Calculations with PBEsol in VASP are used to find the biaxial strain in the (0001) plane at which the minimum direct gap of Mg2TeS (P3m1) comes to 1.68 eV, to within 0.02 eV. Calculations are available only at -2, -1, 0, +1 and +2 %.

A first calculation at −2 % yields 1.36 eV.
A value that is too low at the very edge of the range leaves only one direction open. Accordingly, −1 % is tried next, with a result of 1.45 eV.
A straight line through the two most recent results suggests the target near +1.6 %. The closest available setting is at +2 %, and there the value is 1.68 eV.
The result meets the target of 1.68 eV within the tolerance, so the search stops after three runs.

The table below summarises every run described above, in the sequence in which it was performed.

```
strain (%)  minimum direct gap (eV)
−2                             1.36
−1                             1.45
2                              1.68
```